The lattice parameter b of CaZnO2 (Pmmn) depends on the share of O replaced by S. Using WC in SIESTA, we search for the setting that brings it to 5.37 Å, within 0.03 Å. Only the settings 0, 25, 75 and 100 % can be used in the calculations.

A first calculation is made at 25 %. The result is 5.09 Å.

This is too low. Since a single run does not show in which direction to proceed, a second run is made at 75 %. It gives 5.38 Å. The target of 5.37 Å is reached at 75 %, with 5.38 Å, after two runs in total.